## Film height of WMoO6 (single layer) as a function of biaxial strain in its plane

Target: film height of WMoO6 (single layer) at 6.69 Å ± 0.02 Å. Variable: biaxial strain in its plane. Method PBE, program VASP. Runs are available only at -2, -1, 0, +1 and +2 %.

The first calculation, at 0 %, gives 6.48 Å.

To see which way to go from a value that is too low, run at -2 %. It gives 6.69 Å. That meets the tolerance. No further runs needed.